We look for the biaxial strain in its plane that brings the maximum zone-centre phonon frequency without LO shift of ZrSeS (single layer) to 313 cm⁻¹, with a tolerance of 1 cm⁻¹, using PBEsol calculations in VASP. Calculations are possible at 0, +0.5, +1 and +2 %, but not at any setting in between.

The first calculation is made at +0.5 % and gives 316 cm⁻¹.

That value is too high, but a single run does not show in which direction to move. A second run at +1 % gives 313 cm⁻¹. This is within the tolerance, so the search stops here.